### The electron affinity of films with (100) faces compared with a target value

Among 10 films with (100) faces, a crystal with an electron affinity of 2.491 eV, within 0.090 eV, is sought. Calculations with PBE+D3 in VASP are carried out for one candidate after another. The geometries were taken from an earlier relaxation with PBE. The band gap of each candidate, known from earlier calculations, is listed in the following table.

<table>
<tr><th>candidate</th><th>crystal structure</th><th>film</th><th>band gap (eV)</th></tr>
<tr><td>Al2AsP(100)</td><td>P-4m2</td><td>9.9 Å</td><td>0.85</td></tr>
<tr><td>Na4AgCl5(100)</td><td>Immm</td><td>8.0 Å</td><td>2.53</td></tr>
<tr><td>Si2PbC3(100)</td><td>Imm2</td><td>9.8 Å</td><td>0.20</td></tr>
<tr><td>GaCuS2(100)</td><td>Pmn2_1</td><td>5.7 Å</td><td>1.00</td></tr>
<tr><td>AlGa2P3(100)</td><td>Imm2</td><td>11.7 Å</td><td>1.25</td></tr>
<tr><td>AlGaInAs3(100)</td><td>Imm2</td><td>8.3 Å</td><td>1.04</td></tr>
<tr><td>SrI2(100)</td><td>Pnma</td><td>12.6 Å</td><td>3.87</td></tr>
<tr><td>Al2InAs2P(100)</td><td>Imm2</td><td>8.2 Å</td><td>1.24</td></tr>
<tr><td>SiO2(100)</td><td>P4_12_12</td><td>7.6 Å</td><td>5.46</td></tr>
<tr><td>Mg2SnO4(100)</td><td>Pbam</td><td>10.4 Å</td><td>1.72</td></tr>
</table>

Earlier results for films with (100) faces show that those with a larger band gap mostly have a smaller electron affinity. This was used to guide the choice of candidates.

The calculation for the first candidate, Al2AsP(100), yields 4.590 eV.

A crystal with a larger band gap is required, as the last value is too high. SiO2(100), whose band gap is 5.46 eV, yields 2.552 eV.

The target of 2.491 eV is matched within the tolerance by this crystal, and the search was closed after two runs.